## Finding the biaxial strain in the (0001) plane that gives HgZnTe2 (R3m) the wanted volume per atom

Target: a volume per atom of 31.8 Å³ for HgZnTe2 (R3m), within 0.1 Å³, to be reached by adjusting the biaxial strain in the (0001) plane. Runs use r2SCAN+SOC in the unnamed plane-wave code. The settings open to us are limited to -2, -1, 0, +1 and +2 %.

Starting at -2 %: 30.9 Å³. Current result too low, and stretching a crystal usually gives it more volume, so the search moves to 0 %. Result: 31.8 Å³. Target reached within the tolerance after two runs, so no further runs are needed.